A search was made for the pressure at which the lattice parameter a of Al (fcc) equals 4.0050 Å to within 0.0090 Å, using revTPSS as implemented in VASP. Only the settings 0, 4, 8, 12 and 16 GPa can be examined, as the runs are restricted to these values.

A first run at 8 GPa produces 3.9038 Å. Because pressure usually shortens the lattice parameters, a result that is too low points to the side of the range where 0 GPa lies, and the run at that setting gave 4.0055 Å. This lies within the tolerance, and the search ended there. An interpolation between the calculated points places an exact value of 4.0050 Å near 0.04 GPa.